# Which strain along [001] under uniaxial stress gives ZrSnS4 (P2/m) the wanted maximum zone-centre phonon frequency without LO shift

I looked for the strain along [001] under uniaxial stress that brings the maximum zone-centre phonon frequency without LO shift of ZrSnS4 (P2/m) to 326 cm⁻¹, within 1 cm⁻¹, using PBE+D3(BJ) in VASP and trying one setting after another. The settings open to us are -2, -1, 0, +1 and +2 %, and no other values can be run.

The first run, at 0 %, gave 329 cm⁻¹.

This was above the target, but with only one run I could not tell which direction to take, so I tried -2 % next and got 335 cm⁻¹.

A straight line through the last two runs reaches the target at about +1.0 %, and the nearest setting available is +1 %, which gave 326 cm⁻¹.

Since this lies within the tolerance, the search was complete after three runs.